The task: find the strain along [0001] under uniaxial stress that gives Sm2YZn4Cd (R-3m) a volume per atom of 20.28 Å³, within 0.02 Å³. We calculate with LDA in VASP. Our data set gives results at -3, -2, -1 and 0 % only.

The first run, at -2 %, gives 20.17 Å³. Our current result is too low. Because stretching a crystal usually gives it more volume, we choose 0 % next. That run gives 20.42 Å³. Fit a straight line to the last two points. It predicts the target at about -1.1 %. At -1 %, the nearest setting, we obtain 20.29 Å³. This lies within the tolerance of the target, so the search ends.